The target is a formation energy of -0.706 eV/atom, within 0.050 eV/atom, among 10 crystals of space group Pmmn. We evaluate the candidates singly with PBE+D3(BJ) in GPAW 26.7.0.

The following table lists the mean atomic mass, known beforehand for every candidate.

| candidate | mean atomic mass (u) |
|---|---|
| TaWSe4 | 113.45 |
| TiIN | 62.92 |
| TiBrO | 47.92 |
| TaMoS4 | 67.52 |
| NbMoS4 | 52.85 |
| NbWSe4 | 98.77 |
| ZrBrN | 61.71 |
| NbWS4 | 67.50 |
| HfNCl | 75.98 |
| WMoS4 | 68.01 |

The choice follows a trend in earlier results for crystals of space group Pmmn: a higher mean atomic mass usually comes with a higher formation energy.

1. NbMoS4 comes first and gives -1.094 eV/atom.
2. The value falls short, so we move to WMoS4, with a higher mean atomic mass of 68.01 u. It returns -0.994 eV/atom.
3. A linear estimate from the last two results suggests a mean atomic mass of about 111.67 u. Among those left, TaWSe4 is closest with 113.45 u. Its result is -0.676 eV/atom.

It is the crystal the search is after, so no further candidate is checked.